Question: which share of Sr replaced by Ba gives Sr2SnO4 (Cmce) a lattice parameter c of 5.854 Å, within 0.002 Å? It is answered by runs with PBEsol in VASP. Results can be obtained for 0, 25, 50, 75 and 100 %, and for no other settings.

At 100 %, the first run gives 5.873 Å. At the outermost setting the value was already too high. The remaining settings therefore all lie on one side, and 50 % comes next, giving 5.849 Å. With the target between the results at 50 % and 100 %, a setting in between, 75 %, gives 5.854 Å. That result is close enough to the target of 5.854 Å, and the search stops after three runs.